# Going through films with (100) faces to match an ionisation energy

The goal is to find, among 9 films with (100) faces, one with an ionisation energy of 4.9 eV to within 0.1 eV. We compute the ionisation energy candidate by candidate, using HSE06 in VASP. These calculations start from structures relaxed earlier with another method, namely PBEsol. Here is the band gap for every candidate, taken from earlier calculations:

| candidate | crystal structure | film | band gap (eV) |
|---|---|---|---|
| HgTe(100) | zinc blende | 11.5 Å | 1.003 |
| Ga4InAs5(100) | I-4 | 13.7 Å | 1.281 |
| HfTiO4(100) | Pmma | 3.9 Å | 4.396 |
| Mg5TeS4(100) | I-4m2 | 4.1 Å | 2.017 |
| Si3Ge2(100) | C2/m | 9.8 Å, H-capped | 1.650 |
| In2CuPS2(100) | I-4m2 | 4.0 Å | 1.889 |
| Mg3TeSeS(100) | Imm2 | 10.7 Å | 2.952 |
| SnO2(100) | – | 11 Å, O at the surface | 2.112 |
| GaIn2As3(100) | Imm2 | 8.4 Å | 1.672 |

Going by earlier results for films with (100) faces, those whose band gap is larger mostly have an ionisation energy that is higher. That steers the next pick.

1. We start with Mg3TeSeS(100), whose ionisation energy comes out as 6.1 eV.
2. The result exceeds the target, and the search turns to a smaller band gap. The choice is Mg5TeS4(100), at 2.017 eV, which yields 5.0 eV.

Here we have it: this crystal is the one we wanted.